To find the number of layers at which SnSe (Pnma) attains an electron affinity of 3.558 eV, within 0.020 eV, we performed a series of rev-vdW-DF2 calculations with VASP. Since runs are possible only at 1, 2, 3 and 4 layers, the answer is restricted to these values.

At 4 layers, the initial run gives 3.868 eV. With the first run at the edge of the range giving too high a value, the search could continue in one direction only, and the run at 3 layers then gave 3.837 eV. Although the change went the right way, it was too small, and the next calculation was therefore made further on, at 2 layers. It yields 3.732 eV. The direction of the last step was correct, but its size was insufficient. A run further along, at 1 layer, gives 3.551 eV. This is close enough to the target of 3.558 eV to fall within the tolerance, which ended the search.